We look for a crystal with a maximum zone-centre phonon frequency without LO shift of 992.5 cm⁻¹, allowing 30.0 cm⁻¹. There are 11 candidates, all crystals of space group P6_3/mmc. The calculations use LDA in SIESTA, one candidate at a time.

We already have the mean nearest-neighbour distance of each candidate from earlier calculations. They are listed below.

```
candidate  mean nearest-neighbour distance (Å)
GaS                                       2.33
AgGeB                                     2.31
BP                                        1.86
InS                                       2.52
SrIn2As2                                  2.77
Si                                        2.35
GaTe                                      2.54
NaTaO2                                    2.16
Na3Bi                                     3.11
LiYO2                                     1.89
Ir2Si                                     2.49
```

Earlier results for crystals of space group P6_3/mmc help here. In these, the maximum zone-centre phonon frequency without LO shift is mostly lower when the mean nearest-neighbour distance is larger.

GaS is calculated first. Its maximum zone-centre phonon frequency without LO shift is 372.3 cm⁻¹. That is too low. So a crystal with a smaller mean nearest-neighbour distance is next: BP, with 1.86 Å. It gives 994.8 cm⁻¹. This crystal fits. The search stops here.